### Finding the share of Br replaced by I that sets the lattice parameter a of ZnSnBr6 (single layer)

At which share of Br replaced by I does the lattice parameter a of ZnSnBr6 (single layer) reach 6.57 Å, within 0.03 Å? Calculations with PBEsol in GPAW answer this. Only the values 0, 33.3, 66.7, 83.3 and 100 % can be sampled in the calculations.

The first run, at 66.7 %, gives 6.90 Å.

The result is above the target. A single run cannot show the direction, so the next run is at 0 %. It gives 6.57 Å.

This is within the tolerance of the target. The search ends here.